For Mg3ZnO4 (Cmmm), the strain along [010] under uniaxial stress is varied until the volume per atom equals 9.709 Å³ within 0.004 Å³. All runs use PBE in VASP. The available settings are limited to -2.4, -1.6, -0.8 and 0 %.

A first run at -2.4 % gives 9.652 Å³. So far the result is too low. It is known that stretching a crystal usually gives it more volume. The next setting was therefore -1.6 %, which gave 9.679 Å³. A linear estimate from the last two runs puts the target near -0.71 %. The closest setting available is -0.8 %, which gives 9.707 Å³. With this, the target of 9.709 Å³ is matched within the tolerance. The search ends here.